Calculations with MACE-MPA-0 in MACE are used to identify which of 12 crystals of space group R3 that contain oxygen has a minimum optical phonon frequency of 87 cm⁻¹, within 3 cm⁻¹. The candidates are treated one at a time.

The known mean atomic masses of the candidates are listed in the table below.

| candidate | mean atomic mass (u) |
|---|---|
| Y3Sc2In3O12 | 44.7 |
| Zr2FeCuO6 | 39.8 |
| HfZn2GeO6 | 47.8 |
| KNaTaNbO6 | 43.2 |
| LaYCr2O6 | 42.8 |
| YTiAl2O6 | 28.7 |
| InCuGe2O6 | 42.0 |
| AlBi3O6 | 75.0 |
| Mg2HfSiO6 | 35.1 |
| Na3NbH6O7 | 16.5 |
| ScAl2Ga5O12 | 32.0 |
| TiRu2BiO6 | 55.5 |

The choice is guided by earlier results for crystals of space group R3 that contain oxygen, in which those with a higher mean atomic mass mostly have a lower minimum optical phonon frequency.

1. Starting with Mg2HfSiO6, the calculation gives a minimum optical phonon frequency of 167 cm⁻¹.
2. This is too high, so a crystal with a higher mean atomic mass is taken next: AlBi3O6, whose mean atomic mass is 75.0 u. It gives 69 cm⁻¹.
3. With the value too low, TiRu2BiO6 is chosen next for its lower mean atomic mass of 55.5 u. Its result is 89 cm⁻¹.

The search is complete, since this crystal meets the target, 87 cm⁻¹.